Among 14 films that contain germanium, one was sought whose work function came to 5.359 eV, to within 0.030 eV. The candidates were calculated one by one with PBEsol, using the unnamed plane-wave code.

The mean nearest-neighbour distance of each candidate was known from earlier calculations and is listed in the following table.

| candidate | crystal structure | film | mean nearest-neighbour distance (Å) |
|---|---|---|---|
| Ti2Si3Ge(100) | C2 | 4.2 Å | 2.4604 |
| SrAlGe(11-20) | P-6m2 | 8.6 Å | 2.7506 |
| Co3NiGe4(100) | – | 11 Å, Ni at the surface | 2.3475 |
| NiGe(001) | Pnma | 8.6 Å | 2.3314 |
| CuGe2As3(010) | Cc | 11.9 Å | 2.3513 |
| Pd2Ge(10-10) | P-62m | 11.6 Å | 2.4841 |
| Rh7Ge2Pb5(10-10) | – | 11 Å, Ge at the surface | 2.5892 |
| Ti2Pt2SiGe(11-20) | R3m | 4.2 Å | 2.4305 |
| Si2Ge4Sn3C(100) | Imm2 | 6.0 Å | 2.2777 |
| Ag2GeO3(100) | Pmmn | 4.6 Å | 1.8836 |
| WSiGe(0001) | P3_212 | 4.5 Å | 2.5223 |
| ScZrGa2Ge2(010) | Amm2 | 3.9 Å | 2.6838 |
| Ni4SiGe(010) | Pmn2_1 | 5.0 Å | 2.2840 |
| AuGe2Sn2(010) | – | 12 Å, Ge at the surface | 2.7449 |

In choosing among the candidates, use was made of earlier results for films that contain germanium: those with a larger mean nearest-neighbour distance had mostly shown a smaller work function. Starting with Ti2Pt2SiGe(11-20), the calculation gave 4.231 eV. This was too low, so a crystal with a smaller mean nearest-neighbour distance was taken next: Ag2GeO3(100), whose mean nearest-neighbour distance was 1.8836 Å. It gave 5.346 eV. After two runs, Ag2GeO3(100) was found to meet the target, with 5.346 eV.